Which of 12 crystals of space group I-42m has a band gap of 1.129 eV, within 0.100 eV? The band gap is calculated with LDA (VWN) in FLEUR, one candidate at a time. Structural relaxation was done separately, with r2SCAN, before these calculations. The known mean atomic mass of the candidates is as follows.

```
candidate	mean atomic mass (u)
GaInAu2S4	88.3
GaCd2AgSe4	89.8
Ga3AlAs4	67.0
NaLaHf2O6	61.5
GaCd2AgS4	66.3
GaInCu2S4	55.0
ZnCu2GeS4	49.2
Li2HgSiSe4	69.8
GaInAg2S4	66.1
BaSrZr2O6	50.3
Au2HgSiSe4	117.3
Cu2HgSiTe4	108.3
```

For crystals of space group I-42m, earlier results indicate that the band gap is mostly smaller where the mean atomic mass is higher. The choice of candidates follows this.

1. A first calculation for BaSrZr2O6 gives 3.439 eV.
2. This lies above the target. With its higher mean atomic mass of 88.3 u, GaInAu2S4 is calculated next and gives 0.000 eV.
3. Joining the last two results by a straight line gives about 75.8 u as the mean atomic mass for the target. Li2HgSiSe4, with 69.8 u, is nearest among those left and gives 1.064 eV.

This crystal meets the target of 1.129 eV within the tolerance, and the search stops.